Calculations with LDA, run in GPAW 26.7.0, are used to find the biaxial strain in the (100) plane at which AlTlSe2 (I4/mcm) has a mean nearest-neighbour distance of 2.594 Å to within 0.001 Å. Calculations are restricted to 0, +0.75, +1.5 and +2.25 %, with no values in between.

The search starts at 0 %, which gives 2.585 Å. Because stretching a crystal usually moves its atoms apart, a value that is too low points towards +1.5 %. That setting yields 2.603 Å. From the last two runs, a linear estimate places the target at roughly +0.75 %. The run at +0.75 %, the nearest setting, yields 2.594 Å. That meets the target of 2.594 Å within the tolerance, and the search stops after three runs.